Goal: a volume per atom of 10.96 Å³, within 0.70 Å³, among 13 crystals that contain magnesium. Method SevenNet-l3i5, program SevenNet 0.13.0, one crystal per run. Listed below: candidates and mean atomic mass (known beforehand).

```
candidate,structure,mean atomic mass (u)
Mg6BiSbAs2,Ama2,62.64
CsMgCl3,P6_3/mmc,52.71
MgAl2,CdI2 type,26.09
MgZnSe2,P3m1,61.91
YMg2TaO6,P4/mmm,41.45
MgZnTe2,R3m,86.22
Mg3BeO4,P3m1,18.24
LiMg2In2Ni3,P-4m2,57.66
Ca3MgO4,Cmmm,26.07
MgZn8SnO10,P-4,41.30
Mg2SnPF3,P4/mmm,36.47
MgHfO3,R3c,50.16
Mg2Zn3CdO6,R3,37.76
```

Earlier results for crystals that contain magnesium show that a higher mean atomic mass mostly goes with a larger volume per atom. This guides the choice of candidates here.

1. Run 1, MgZn8SnO10: volume per atom 13.01 Å³.
2. Above target, so lower mean atomic mass next: Mg2SnPF3, mean atomic mass 36.47 u, gives 17.85 Å³.
3. Against the heuristic: Mg2SnPF3 is further from the target. Mean atomic mass is not all that counts. Continuing. Since the value was above the target, Ca3MgO4 was tried next, with a lower mean atomic mass of 26.07 u. The result was 13.10 Å³.
4. Linear estimate: mean atomic mass about 21.38 u. Closest remaining candidate Mg3BeO4 (18.24 u): 10.99 Å³.

Accepted as the crystal looked for. Total: four runs.